Crystals of space group Imm2: identification of a crystal with a specified band gap

Which of 12 crystals of space group Imm2 has a band gap of 2.73 eV, within 0.10 eV? The band gap is calculated with rSCAN in VASP, one candidate at a time. The crystal structures had been relaxed beforehand with PBEsol.

For every candidate the mean atomic mass is known beforehand. It is given below.

| candidate | mean atomic mass (u) |
|---|---|
| La2HgSi2Pb | 124 |
| Si2GeSnO8 | 31 |
| TiSnPb2O6 | 68 |
| ZrNbVN3 | 46 |
| Ga2InAs2P | 73 |
| Al2Ga3P5 | 42 |
| GaB2N3 | 22 |
| PtReTe2S2 | 117 |
| ZrHfNbN3 | 67 |
| Al2Ga3Sb5 | 87 |
| In2Sb2Te3Se3 | 109 |
| TaNbP2 | 84 |

The selection was guided by earlier results for crystals of space group Imm2, according to which those with a higher mean atomic mass mostly have a smaller band gap.

The first candidate is In2Sb2Te3Se3. Its band gap comes out as 0.00 eV. The value falls short of the target. A lower mean atomic mass is chosen, that of ZrNbVN3 (46 u), giving 0.00 eV. This is too low, so a crystal with a lower mean atomic mass is taken next: GaB2N3, with 22 u. It gives 3.39 eV. By the linear estimate, the mean atomic mass should be about 27 u. Nearest among the remaining crystals: Si2GeSnO8, 31 u, giving 3.31 eV. The value exceeds the target. A higher mean atomic mass is chosen, that of Al2Ga3P5 (42 u), giving 1.90 eV. End of search, target 2.73 eV. The mean atomic mass of the wanted crystal is placed between 31 u and 42 u by the results so far and by the guiding rule. None of the remaining candidates has a mean atomic mass in this interval. Of the crystals computed, Si2GeSnO8 came closest, with 3.31 eV.